Finding the share of Se replaced by S that gives MgCd4HgSe6 (Cm) a desired Debye temperature

Calculations with SevenNet-0 in SevenNet are used to determine the share of Se replaced by S at which MgCd4HgSe6 (Cm) reaches a Debye temperature of 189 K, allowing a deviation of 1 K. Calculations are available only at 33.3, 50, 83.3 and 100 %, so the answer can be given only in terms of these settings.

The first run, at 83.3 %, gives 192 K. The value lies above the target, but one run alone cannot show which way to go, and a second run at 33.3 % therefore follows. It gives 183 K. The target therefore lies between the results at 33.3 % and 83.3 %, so the next run is made at 50 %, between the two, and gives 187 K. Since the target of 189 K falls between the results at 50 % and 83.3 %, two adjacent settings, and neither is within the tolerance, the search concludes without a match. The nearer of the two is 50 %, which gave 187 K, and a linear interpolation suggests that the target would be reached near 63 %.